# Adjustment of the lattice parameter b of Zn3CdSe2S2 (Cmm2) by variation of share of Zn replaced by Mg

This section determines the share of Zn replaced by Mg required for Zn3CdSe2S2 (Cmm2) to reach a lattice parameter b of 8.053 Å within 0.010 Å. All runs were performed in VASP 6.6.1 at the PBEsol level. The runs are restricted to the settings 0, 33.3, 66.7 and 100 %.

The search was started at 66.7 %, where a value of 8.143 Å was obtained.

A value above the target was obtained, and one run alone gives no direction, so 100 % was tried next, with the result 8.255 Å.

From a straight line through the last two points, the target is expected at approximately 40 %, so the nearest available setting, 33.3 %, was used next, giving 8.060 Å.

This is within the tolerance of the target, and the search was ended after three runs.